Calculations with PBE in GPAW are used to find the biaxial strain in the (0001) plane at which HfWN2 (P-6m2) has a density of 14.760 g/cm³, to within 0.040 g/cm³. At settings other than -2.4, -1.2, 0, +1.2 and +2.4 %, no runs could be done.

At +2.4 %, the first calculation gives 14.392 g/cm³. Up to this point the value was too low. It is known that stretching a crystal usually lowers its density, so the search moved to 0 % and obtained 14.760 g/cm³. The result lies close enough to 14.760 g/cm³ to count as a match, and the search stopped here.